Finding the pressure that gives YAlO3 (cubic perovskite) a chosen mean nearest-neighbour distance

In this example we want to find the pressure at which the mean nearest-neighbour distance of YAlO3 (cubic perovskite) comes to 1.976 Å, within 0.002 Å. We answer this with calculations using LDA in GPAW 26.7.0. Only 0, 5, 10, 15 and 20 GPa are available as settings for the runs, and any answer must be chosen from among them.

The first run is made at 15 GPa and gives a value of 1.938 Å. Since the result so far is too low and since pressure usually brings the atoms closer together, the sensible next step is 10 GPa. Running it gives 1.949 Å.

A straight line through the last two runs reaches the target at about -2.3 GPa. The nearest setting available is 0 GPa, and it gives 1.975 Å. That result is close enough to the target, 1.976 Å, and the search ends after three runs.